We have 13 crystals of space group P3m1. We want one with an effective electron mass of 0.26 mₑ, give or take 0.02 mₑ. Each candidate is calculated in turn with r2SCAN in GPAW.

Earlier calculations give the minimum direct gap of each candidate. The table lists these values.

\begin{tabular}{lr}
\hline
candidate & minimum direct gap (eV) \\
\hline
Ga2BP3 & 1.095 \\
Si3GeO8 & 5.531 \\
Zn3HgSe4 & 0.724 \\
ZnPbSeS & 1.312 \\
ZnCd7Se8 & 1.082 \\
Mg3TeSeS & 2.146 \\
InBN2 & 1.200 \\
Si7SnC8 & 2.954 \\
InB2PN2 & 0.541 \\
BeCd5Se3S3 & 1.210 \\
Cd2Hg2SeS3 & 0.432 \\
Cd5HgSe3S3 & 0.781 \\
Ge2PbTe2Se & 0.950 \\
\hline
\end{tabular}

Earlier results on crystals of space group P3m1 help here. Where the minimum direct gap is larger, the effective electron mass is mostly larger. The next candidate is chosen on this basis.

Starting with ZnCd7Se8, we obtain 0.10 mₑ. The last result is too low. So the next candidate has a larger minimum direct gap: Mg3TeSeS, at 2.146 eV. It gives 0.26 mₑ. This crystal is the one sought. The search took two runs.